In2PTe (Imma): finding the pressure that gives the wanted change in volume per atom

To find the pressure at which the change in volume per atom of In2PTe (Imma) comes to −9.0 %, give or take 0.5 %, I did a series of PBE+D3(BJ) runs in VASP 6.6.1. I have 2, 4, 6 and 8 GPa to choose from when setting up runs, and nothing in between.

At 8 GPa the result is −14.0 %. Since the starting setting was already an extreme one and the result was too low, I could only move in one direction. The next run, with 4 GPa, gives −8.7 %. Done: 4 GPa gives −8.7 %, which is within tolerance, after two runs in total.